This entry looks for the share of Ga replaced by In at which AlGa3O6 (Cm) has a density of 6.2 g/cm³, within 0.1 g/cm³. The runs use PBEsol in the unnamed code. The settings that can be computed are 0, 33.3, 66.7 and 100 %.

At 0 %, the first result is 5.4 g/cm³. An extreme setting was tried first. The value it gave was too low. Only one direction is left open. With 66.7 %, the value is 6.2 g/cm³. This lies close enough to the target of 6.2 g/cm³. The search stops after two runs.